### Tuning the maximum zone-centre phonon frequency without LO shift of SrCN2 (R-3m) by pressure

At which pressure does the maximum zone-centre phonon frequency without LO shift of SrCN2 (R-3m) reach 2062.1 cm⁻¹, within 4.0 cm⁻¹? This is determined by calculations with PBEsol in VASP 6.6.1. Only the settings 0, 2, 4, 6 and 8 GPa are available for calculation.

Run 1, at 0 GPa: 2044.8 cm⁻¹.

With the first value too low and the first setting already at the edge of the range, all remaining candidates lie on one side. The run at 2 GPa followed, giving 2064.0 cm⁻¹.

The result lies within the tolerance of the target, so the search was ended after two runs.